## Screening crystals that contain aluminium for a wanted value of minimum direct gap

Problem: which of 13 crystals that contain aluminium has a minimum direct gap of 4.261 eV, within 0.100 eV? I calculate the minimum direct gap with HSE03 in VASP 6.6.1, one candidate at a time. The geometries come from a prior relaxation with PBEsol. Known in advance is the mean atomic mass of each candidate, as follows.

```
candidate   structure  mean atomic mass (u)
AlCuAsCl          R3m                 50.23
AlGaBAs3         P3m1                 55.38
AlInSbAs         P3m1                 84.62
ScAlTeC           R3m                 52.89
InAlSb2          P3m1                 96.33
AlSnBrN2        I-4m2                 50.72
YAl2GaN4         P3m1                 33.58
AlH3             Pnnm                  7.50
GaAlP2          P-4m2                 39.66
AlIn2P3            Cc                 58.26
Y2ScAlN4         P2/m                 38.22
Al2GaSb2As       Imm2                 73.69
AlInO3            R32                 37.96
```

In earlier results for crystals that contain aluminium, the minimum direct gap is mostly smaller when the mean atomic mass is higher. This tells me which candidate to try.

1. For AlInSbAs, my first candidate, I obtain 0.524 eV.
2. To bring the value up I need a lower mean atomic mass, so I calculate AlH3 (7.50 u) and find 4.212 eV.

The result is within the tolerance, so this is the crystal I wanted.